# GaP (wurtzite): finding the strain along [11-20] under uniaxial stress that gives the wanted volume per atom

I wanted the strain along [11-20] under uniaxial stress at which GaP (wurtzite) has a volume per atom of 20.18 Å³, to within 0.01 Å³. To find it, I ran SevenNet-0+D3(BJ) in SevenNet. The only settings available for runs are -1, -0.5, 0, +0.5 and +1 %.

The first run, at 0 %, gives 20.14 Å³.

The result so far is too low. Since stretching a crystal usually gives it more volume, I moved to +1 %, which gives 20.21 Å³.

From a linear estimate over the last two runs, the target should be near +0.57 %. The nearest setting I can use is +0.5 %: 20.18 Å³.

That is within the tolerance, so the search ends here.